At which share of Si replaced by Ga does the lattice parameter c of HfTiSi4 (Amm2) reach 14.1152 Å, within 0.0040 Å? Calculations with SevenNet-l3i5 in SevenNet answer this question. For this search, the permitted settings are 0, 5, 12.5 and 25 % and no others.

With the first setting, 5 %, the value is 14.0409 Å. Too low so far. A single run cannot show the direction, so the next run is at 0 %, which gives 14.0361 Å. Wrong direction. Going to the other side, to 12.5 %, gives 14.0534 Å. Right direction, not far enough. Going further, to 25 %, gives 14.1129 Å. That is close enough to 14.1152 Å, so the search stops after four runs.